The question is which of 8 crystals of space group F-43m that contain gallium reaches a Debye temperature of 143.7 K, with a tolerance of 10.0 K. MACE-MPA-0 calculations in MACE test one candidate at a time. From earlier calculations, the volume per atom of every candidate is already known.

| candidate | volume per atom (Å³) |
|---|---|
| GaNi4CuSe8 | 19.21 |
| Al4GaCuO8 | 9.73 |
| MgZnGa4O8 | 10.78 |
| MgGa4CdO8 | 11.35 |
| Ga4CdCuO8 | 11.38 |
| TiGaFeCo | 12.31 |
| CaGa5 | 20.33 |
| Ga4CdSnO8 | 12.35 |

Earlier results for crystals of space group F-43m that contain gallium show that those with a larger volume per atom mostly have a lower Debye temperature, and this guides the choice.

The first calculation, for TiGaFeCo, gives 504.6 K. That lies above the target. Choosing a larger volume per atom leads to CaGa5, at 20.33 Å³, which gives 147.1 K. It is therefore the crystal that was sought, and no further candidates need checking.